Which share of Au replaced by Pd gives Au (fcc) the wanted transverse speed of sound

At which share of Au replaced by Pd does Au (fcc) have a transverse speed of sound of 1.496 km/s, within 0.070 km/s? The calculations below, done with EAM in LAMMPS, answer this. We can only run the calculations at 0, 12.5, 62.5, 75 and 100 %.

At 62.5 %, the first run gives 1.617 km/s. Since the result is too high and a single run shows no direction, I ran 75 % next. It gives 1.720 km/s. That moved away from the target. Going to the other side, at 12.5 %, gives 1.285 km/s. There is no setting that meets 1.496 km/s within the tolerance. The results for the neighbouring settings 12.5 % and 62.5 % lie on either side of it, and neither is close enough. 62.5 % is the closer one, at 1.617 km/s. Joining the two results with a straight line gives about 44 % for the target.